Among 8 crystals that contain arsenic, one with a Debye temperature of 325.7 K, within 7.0 K, is sought. Each candidate gets its own r2SCAN calculation in VASP.

Each candidate and its volume per atom, computed earlier:

| candidate | volume per atom (Å³) |
|---|---|
| B4AsP3 (P-43m) | 12.1 |
| Al3GaSb3As (R3m) | 27.7 |
| Al3GaBiAs3 (R3m) | 25.0 |
| Al3BiSbAs (P3m1) | 28.0 |
| GaInAs2 (R3m) | 25.6 |
| AlGa2As3 (I-4m2) | 22.8 |
| Al3GaSbAs2P (Pm) | 23.7 |
| GaB2SbAs2 (P3m1) | 18.2 |

Earlier results for crystals that contain arsenic show that those with a larger volume per atom mostly have a lower Debye temperature. This guides the choice.

Al3GaSb3As is calculated first and gives 309.3 K. To raise the result, the next crystal has a smaller volume per atom: Al3GaBiAs3, at 25.0 Å³. Its calculation gives 311.5 K. That is below the target, so the next candidate should have a smaller volume per atom: Al3GaSbAs2P, whose volume per atom is 23.7 Å³. It gives 380.6 K. Nothing found after three runs. Going by the results and the search rule, the volume per atom sought lies between 23.7 Å³ and 25.0 Å³. No remaining candidate sits in that interval. The nearest result was that of Al3GaBiAs3, 311.5 K.